For K3InCl6 (Fm-3m), we need the pressure at which its volume per atom comes to 29.8 Å³ within 0.2 Å³. We find it with PET-MAD-S 1.6 runs in UPET. Any run has to use one of 0, 1.5, 3 and 4.5 GPa.

At 0 GPa, the first result is 31.7 Å³. Next comes 1.5 GPa, chosen because pressure lowers the volume per atom and the value so far is too high. This run gives 29.8 Å³. Since this falls within the tolerance, no further run is needed.